**Search among crystals that contain aluminium for a set density**

This memo tracks a search over 10 crystals that contain aluminium. Target density: 8.13 g/cm³, within 0.10 g/cm³. Runs use MACE-MPA-0 in MACE, one crystal at a time. For every candidate, the mean atomic mass is known in advance. It is given below.

```
candidate      structure  mean atomic mass (u)
CrAl2N3             Pmmn                 24.66
Ce2TiAlO6         P4/mmm                 45.11
AlGa2In2SbAs4         Cm                 81.75
BaAl2SnO6             R3                 40.60
Sc4AlInN6           Cmmm                 33.81
TiAl2Co          Heusler                 40.19
Al4AsPSe3          P-6m2                 50.08
Al2Fe2Co            C2/m                 44.92
AlCuRu              Imma                 63.87
AlB2AsP2            P3m1                 30.91
```

For crystals that contain aluminium, earlier results show a trend: those with a higher mean atomic mass mostly have a higher density. The search uses this.

First candidate: BaAl2SnO6. Its density is 5.71 g/cm³.

The value falls short. A crystal with a higher mean atomic mass should help. AlCuRu, at 63.87 u, gives 8.13 g/cm³.

This crystal fits the target 8.13 g/cm³. The search ends here, after two runs.